## Finding the right biaxial strain in the (0001) plane for the minimum direct gap of AlN (wurtzite)

The question was at which biaxial strain in the (0001) plane the minimum direct gap of AlN (wurtzite) reaches 6.5 eV, to within 0.1 eV. I've tried to answer it with GLLB-SC calculations in GPAW 26.7.0. For the geometries, I used structures that had been relaxed with PBE beforehand. The set-up only allows runs at -2, -1, 0, +1 and +2 %, so I can't check any intermediate values.

To begin with I did a run at 0 % and got 6.2 eV.
This falls short of the target. With only one point it is unclear in which direction to move, so the next run was at +1 %, which gave 6.0 eV.
Moving that way made matters worse, so the next run was on the other side, at -1 %, and it came out at 6.5 eV.
That falls within the tolerance, so no further runs were needed.